At which share of Sb replaced by As does AlGa5Sb6 (C222) have a lattice parameter c of 6.22 Å, within 0.02 Å? To be answered by PBE calculations in VASP. Runs are available only at 0, 33.3, 66.7, 83.3 and 100 %.

First run at 100 % gives 5.75 Å. Result of the first run is below the target. That run already sat at the limit of the range, so the search can only move one way. 83.3 % gives 5.83 Å. Estimate by straight line: 2 %. Next run at 0 %: 6.22 Å. That meets the tolerance. No further runs needed.